**Finding the strain along [0001] under uniaxial stress that gives Zn2SeS (R3m) a chosen band gap**

At which strain along [0001] under uniaxial stress does the band gap of Zn2SeS (R3m) reach 3.24 eV, within 0.01 eV? This section answers the question with PBE0@PBE calculations in GPAW 26.7.0. Note the two steps: the structures were relaxed with PBEsol, and the properties were calculated afterwards with a different method. Keep in mind that the settings are fixed in advance. Only -1.2, 0, +1.2 and +2.4 % can be used.

As a starting point, we take 0 %. The result is 3.31 eV.

This is too high, and a single run does not show which way to go. So a second run is made at +2.4 %. It gives 3.16 eV.

The last two runs define a straight line, which crosses the target at about +1.1 %. At +1.2 %, the nearest available setting, the result is 3.24 eV.

This meets the tolerance, and the search finishes.

The runs discussed above are gathered in the following table, listed in the order they were carried out.

```
strain (%)  band gap (eV)
0                    3.31
2.4                  3.16
1.2                  3.24
```